### Adjusting the strain along [001] under uniaxial stress to set the mean nearest-neighbour distance of ZrAl (P4/mmm)

For ZrAl (P4/mmm), we search for the strain along [001] under uniaxial stress that brings the mean nearest-neighbour distance to 2.9944 Å within 0.0010 Å. Each run is an r2SCAN calculation in VASP 6.6.1. We can run the calculation at -1.6, -0.8, 0, +0.8 and +1.6 %, and at no other setting.

The search begins at 0 %, with a result of 2.9916 Å.

The result so far is too low, and stretching a crystal usually moves its atoms apart. On that basis the search continues with +1.6 %, which returns 3.0068 Å.

The target is now bracketed by 0 % and +1.6 %. A run at +0.8 %, in between, gives 2.9991 Å.

This search finds no suitable setting. The results for 0 % and +0.8 % lie on opposite sides of 2.9944 Å, and neither is within the tolerance. The nearer is 0 %, at 2.9916 Å. If the result changes linearly between them, the target corresponds to about +0.30 %.